The density of 9 crystals that contain hafnium is computed candidate by candidate at the SevenNet-0 level in SevenNet 0.13.0 until a value of 7.743 g/cm³ within 0.200 g/cm³ is obtained.

The mean atomic mass of each candidate, known beforehand, is listed below.

```
candidate        structure  mean atomic mass (u)
HfCoPtSi2            I-4m2                  97.7
Hf2TiGeO8               Cm                  50.5
HfSiGePbO8             P-1                  51.2
HfTi2NbPb4O12         Amm2                  69.4
HfC            zinc blende                  95.3
Sr3Hf2PbO9           P-3m1                  64.7
ZrHfCrN3              I4mm                  60.6
HfCdB2O6               R-3                  40.9
ZrHfCr2W2             Imm2                 123.6
```

In previous results for crystals that contain hafnium, the mean atomic mass and the density tend to rise together, so a higher mean atomic mass is taken to indicate a higher density when candidates are selected.

A value of 8.957 g/cm³ is obtained for ZrHfCrN3, the first candidate. The value exceeds the target, so a candidate with a lower mean atomic mass is chosen. For HfCdB2O6 (40.9 u), 6.068 g/cm³ is obtained. The target is estimated at a mean atomic mass of about 52.3 u by a straight line through the last two points, and HfSiGePbO8, with 51.2 u, is the closest remaining choice. It gives 7.653 g/cm³. The target of 7.743 g/cm³ is thus met by this crystal, and no further candidates were examined.